The task is to find, among 11 crystals of four elements, one with a mean nearest-neighbour distance of 2.009 Å, within 0.030 Å. Candidates are calculated one by one with MACE-MPA-0 in MACE 0.3.16. For each candidate the mean atomic mass is available in advance:

```
candidate   structure  mean atomic mass (u)
YNbBe2Si2       P-3m1                 42.67
LaTi2TaO8       I-4m2                 45.30
CsYCdN2          P222                 72.45
TaNbW2Mo2        Amm2                138.91
SrSn2PbO6       I-42m                 62.82
RbPH2O4          Fdd2                 22.81
Li2TaNbO6          Cm                 38.37
Ca2SeSO6       Pmn2_1                 28.72
PdPt3TeSe3         Pm                132.02
LaMgPO           R-3m                 52.55
Sr2TiGeO6       Fm-3m                 39.17
```

Among crystals of four elements, earlier results link the two properties. When the mean atomic mass is higher, the mean nearest-neighbour distance is mostly larger. The choice follows this.

1. CsYCdN2 is calculated first. It gives 2.531 Å.
2. Too high. Next comes a crystal with a lower mean atomic mass, RbPH2O4 (22.81 u). Result: 1.458 Å.
3. Draw a straight line through the last two results. The target falls at a mean atomic mass of roughly 48.30 u. Next: LaTi2TaO8, with 45.30 u. It gives 1.899 Å.
4. A straight line through the last two results puts the target at a mean atomic mass of about 50.91 u. Of the candidates left, LaMgPO comes nearest, at 52.55 u. It gives 2.458 Å.

The search ends without a match. The results so far and the search rule place the wanted mean atomic mass between 45.30 u and 52.55 u. No untried candidate has a mean atomic mass in that range. The closest result was that of LaTi2TaO8, at 1.899 Å.